# A target effective electron mass among crystals of three elements

The question is which of 14 crystals of three elements has an effective electron mass of 1.40 mₑ, within 0.04 mₑ. I calculated the effective electron mass with PBE in SIESTA, one candidate at a time. The structures themselves come from an earlier relaxation with PBEsol, not with the method used here. Earlier calculations give the following band gap for the candidates:

```
candidate,band gap (eV)
HfSi6C7 (R3m),1.01
ScInN2 (Cm),1.47
ScGa3O6 (R32),3.38
Al4InN5 (R-3m),2.88
Cd5Te4Se (R3m),0.59
ZrHfS4 (Pc),0.94
LaScO3 (I4/mcm),3.29
Hf3SiO8 (C2/m),2.69
LaLuO3 (P2_1/m),3.86
ZrSi5Ge6 (C2),0.39
NaMnF3 (cubic perovskite),1.26
AlInAs2 (F-43m),0.81
Ta3NbO10 (Pm),1.97
Cd4HgTe5 (P3m1),0.44
```

Earlier results for crystals of three elements show that a larger band gap mostly goes with a larger effective electron mass, so that's a useful guide for picking the next candidate.

I started with Al4InN5, which gives 0.49 mₑ.

That's too low, so next is a crystal with a larger band gap: LaLuO3, at 3.86 eV. It gives 1.37 mₑ.

This crystal fits 1.40 mₑ, which means the search is over after two runs.